## Controlling the volume per atom of InAg9SnBi (P3m1) by biaxial strain in the (0001) plane

Calculations with PBE in the unnamed plane-wave code serve to find the biaxial strain in the (0001) plane that brings the volume per atom of InAg9SnBi (P3m1) to 20.24 Å³, to within 0.03 Å³. Calculations are available only at -1, 0, +1 and +2 %, so the answer must be chosen from these settings.

A first calculation at −1 % yields 19.72 Å³. It is known that stretching a crystal usually gives it more volume. The present value is too low, so the search moves to 0 % and obtains 19.89 Å³. A linear estimate from the last two results puts the target at about +2.1 %, so the run is made at +2 %, the closest setting available, and gives 20.24 Å³. The target of 20.24 Å³ is thereby reached within the tolerance, after three runs in total.